The task is to find a share of In replaced by Al for GaInO3 (P6_3/mmc). At that share of In replaced by Al, the band gap should be 2.43 eV, within 0.09 eV. Calculations with PBE in CP2K answer this. The settings at which a calculation may be performed are restricted to 0, 25, 50, 75 and 100 %.

The first run is at 0 %. It gives 1.25 eV. The first run used a setting at one end of the range. Its result was too low. Only settings on one side remain. The next run uses 50 %. It gives 1.93 eV. The direction was right. The step was too short. So 75 % is next, and it gives 2.16 eV. Progress, but not enough. The next run goes further, to 100 %. The result is 2.60 eV. No setting meets the target of 2.43 eV. The target lies between the results for 75 % and 100 %. These two settings are neighbours. Neither result is within the tolerance. The closest is 100 %, at 2.60 eV. A straight line between the two results reaches 2.43 eV at about 90 %.